I looked for the strain along [110] under uniaxial stress at which Si2GeC (P-4m2) has a volume per atom of 15.00 Å³, within 0.01 Å³. The runs used PBEsol in GPAW 26.7.0. The calculations can only be done at -2.4, -1.6, -0.8 and 0 %, so those are the values to pick from.

At −0.8 %, the result was 14.95 Å³. The value so far is too low. We know that stretching a crystal usually gives it more volume. So I tried 0 % next. It gives 15.00 Å³. This lies within the tolerance of the target. The search took two runs.